Runs with PBE in VASP 6.6.1 search for the biaxial strain in the (010) plane that brings the volume per atom of ScInO3 (C2/m) to 13.42 Å³, within 0.03 Å³. The available settings are 0, +1, +2 and +3 %, and nothing in between can be run.

The first run, at 0 %, gives 13.06 Å³. Because stretching a crystal usually gives it more volume, a value that is too low calls for a move toward +2 %. There the result is 13.42 Å³. That is within the tolerance of the target, so the search ends.